Which of these 11 crystals that contain selenium has a density of 5.87 g/cm³, within 0.20 g/cm³? We calculate the density one candidate at a time, using revPBE in VASP. The table lists the known mean atomic mass of each candidate.

```
candidate     structure  mean atomic mass (u)
HgSe        zinc blende                139.78
Sn3Se        Cu3Au type                108.78
CdSe          rock salt                 95.69
TaSbSe           P4/mmm                127.23
ZnSe        zinc blende                 72.18
SnSe          rock salt                 98.84
Li2Se      antifluorite                 30.95
HoSe          CsCl type                121.95
CdSe        zinc blende                 95.69
CsSe2N             R-3m                 76.21
Sn3Se         ReO3 type                108.78
```

The choice follows a trend seen in earlier results. For crystals that contain selenium, those with a higher mean atomic mass mostly have a higher density. We start with CdSe (zinc blende). Result: 5.16 g/cm³. Too low, so we look for a higher mean atomic mass. Sn3Se (Cu3Au type) has 108.78 u. It gives 6.56 g/cm³. A linear estimate puts the target at about 102.33 u in mean atomic mass. The nearest candidate left is SnSe, with 98.84 u. Result: 5.77 g/cm³. This crystal fits the target 5.87 g/cm³. The search ends here, after three runs.